### Search among crystals that contain tin for a crystal with a given volume per atom

We search 12 crystals that contain tin for a volume per atom of 24.7 Å³, within 0.7 Å³, with one rev-vdW-DF2 calculation in VASP 6.6.1 per candidate.

For all candidates, the mean atomic mass is known beforehand and listed below.

```
candidate          mean atomic mass (u)
GeSnO2 (P4mm)                     55.83
PtSn2Se5S (Cm)                    95.49
Ge3SnBr8 (P-6m2)                  81.32
Sn5Te4Se6 (P3m1)                 105.19
SnPb3S4 (Pmm2)                   108.57
LaNi2Sn2 (I4/mmm)                 98.74
Sn3Te2Se (P-3m1)                 115.05
Sn8Se7S (Pm)                      95.91
CuGe2Sn3O6 (P4mm)                 55.08
InSnBiTe4 (R3m)                  136.13
MgSnS2 (P4mm)                     51.78
HfSnSe2S2 (P-3m1)                 86.54
```

Among crystals that contain tin, a higher mean atomic mass has mostly gone with a larger volume per atom in earlier results. The choice is guided by this. First, CuGe2Sn3O6 is calculated, giving 16.1 Å³. The value falls short of the target, so Sn8Se7S, with a higher mean atomic mass of 95.91 u, comes next and gives 26.9 Å³. A linear estimate from the last two results places the target at a mean atomic mass of about 87.59 u. The closest remaining candidate is HfSnSe2S2, at 86.54 u, which gives 23.9 Å³. From the last two results, a straight line suggests a mean atomic mass of about 89.04 u. PtSn2Se5S, with 95.49 u, is nearest among the rest and gives 24.8 Å³. This crystal matches the target of 24.7 Å³ within tolerance and is the one sought, found after four runs.